Stillinger-Weber calculations in LAMMPS are used to find the biaxial strain in the (001) plane that gives Zn2SeS (P-4m2) a mean nearest-neighbour distance of 2.4043 Å. A result within 0.0010 Å counts as a match. No setting other than -1, 0, +1 and +2 % is open for a run.

Starting at -1 % gives a value of 2.3822 Å.

A value that is too low calls for a change of setting. It is known that stretching a crystal usually moves its atoms apart. This points to 0 %. With 0 %, the value is 2.3893 Å.

The next setting comes from a straight line through the last two runs, which gives about +2.1 %. The nearest available choice is +2 %. The run there gives 2.4045 Å.

The search ends here, after three runs. The result is within the tolerance.